At which thickness of a film with (100) faces does the work function of NbReGe4 (C2/m) come to 4.52 eV, within a tolerance of 0.02 eV? This is established through calculations with PBEsol using GPAW. Results can be obtained at 4.1, 8.3, 12.4 and 16.5 Å, and at no other settings.

An initial calculation at 8.3 Å yields 4.67 eV. The result lies above the target. Since one run alone does not show which way to go, a further calculation follows at 4.1 Å. It yields 4.51 eV. With this result the target of 4.52 eV is met within the tolerance, and the search is complete.